## Setting the maximum zone-centre phonon frequency without LO shift of ZnTe (zinc blende) through the choice of pressure

Which pressure gives ZnTe (zinc blende) a maximum zone-centre phonon frequency without LO shift of 171.9 cm⁻¹, within 1.0 cm⁻¹? Runs with PBE in Quantum ESPRESSO 7.5 settle it. The available settings are 0, 1, 2 and 4 GPa, and no others.

At 2 GPa, the first result is 185.0 cm⁻¹. Since one run cannot tell which way lowers the value, the next run is at 0 GPa, giving 172.6 cm⁻¹. The result is close enough to 171.9 cm⁻¹, and the search ends here.